The question was at which share of S replaced by Se the band gap of CdS (zinc blende) reached 0.72 eV, within 0.03 eV. We answered it with LDA calculations in GPAW. A prior relaxation with PBEsol supplied the crystal structures. The available settings were 0, 25, 50, 75 and 100 %. No others could be used.

The first run was at 0 %. It gave 0.89 eV. The first run sat at the edge of the available settings, and its value came out too high. That left one side to search. 50 % came next and gave 0.57 eV. A linear estimate put the target at about 27 %. The next run used 25 %, the nearest setting. Result: 0.72 eV. This lay within the tolerance of the target, so we stopped.